At which thickness of a film with (11-20) faces does Be2Cd2TeS3 (P3m1) reach an ionisation energy of 5.1 eV, within 0.1 eV? We answer this with PBE calculations in GPAW. We can run at 3.9, 5.9, 7.8 and 9.8 Å only.

Starting at 7.8 Å, the calculation yields 5.4 eV. This lies above the target. A second run at 5.9 Å sets the direction and gives 5.6 eV. Since the value moved away, we try 9.8 Å instead, which yields 5.1 eV. Since this falls within the tolerance, no further run is needed.